Setting the density of CaZn2P2 (P-3m1) through the biaxial strain in the (0001) plane

We search for the biaxial strain in the (0001) plane that brings the density of CaZn2P2 (P-3m1) to 4.081 g/cm³ ± 0.020 g/cm³. All runs use PET-OMat-S in UPET. The choice of setting is limited to -3, -1.5, 0, +1.5 and +3 %.

The first run, at 0 %, gives 3.985 g/cm³. The last result is too low, and stretching a crystal usually lowers its density. The next setting is -1.5 %. It yields 4.069 g/cm³. The target is met within the tolerance, and the search is complete.